Calculations with PET-MAD-S 1.6+D3(BJ), run in UPET 0.3.1, can tell us at which strain along [100] under uniaxial stress the mean nearest-neighbour distance of TiGeO4 (P2_1/c) comes to 1.882 Å, within a tolerance of 0.001 Å. The calculations can only be carried out at a fixed set of settings, namely -4.5, -3, -1.5 and 0 %.

The first run, at 0 %, gives 1.890 Å. It is known that stretching a crystal usually moves its atoms apart. Because the result obtained so far is too high, the next run uses -1.5 %, and it yields 1.885 Å. If the result changed in a straight line, the target would lie at about -2.4 %. The run at -3 %, the nearest available setting, gives 1.880 Å. Two adjacent settings, -3 % and -1.5 %, produce results on opposite sides of 1.882 Å, but both are too far from it to count. The search therefore finds no suitable setting. The closest result belongs to -3 %, at 1.880 Å, and linear interpolation between the two puts the target near -2.4 %.